**Tuning the density of Mg4ZrSnO8 (P2/m) by biaxial strain in the (001) plane**

The aim here is to find the biaxial strain in the (001) plane at which the density of Mg4ZrSnO8 (P2/m) reaches 4.302 g/cm³, within 0.010 g/cm³. The calculations use rigid-ion Morse in LAMMPS 22 Jul 2025. Only the settings 0, +1.5, +3 and +4.5 % were available for the calculations.

The search begins at +3 %, with a result of 4.368 g/cm³. The value so far is too high. Since stretching a crystal usually lowers its density, the next setting should lie on the side that corrects this, so we try +4.5 %, which gives 4.301 g/cm³. Since the result now agrees with the target within the tolerance, no further runs are needed. If we interpolate between the runs, a value of exactly 4.302 g/cm³ would lie near +4.48 %.